The mean nearest-neighbour distance of AlGa3Sb4 (Amm2) as a function of share of Sb replaced by As

Using r2SCAN in VASP, I searched for the share of Sb replaced by As that brings the mean nearest-neighbour distance of AlGa3Sb4 (Amm2) to 2.576 Å, within 0.010 Å. Runs can be done at 0, 25, 50, 75 and 100 % and at no other setting.

I started at 50 %, which gave 2.529 Å. The value is too low, and one run alone does not show the direction. A second run at 100 % gave 2.454 Å. Following a straight line through the last two runs leads to about 19 %. The nearest available setting, 25 %, gave 2.573 Å. Since this lies within the tolerance, no further runs were needed. The search took three runs in total.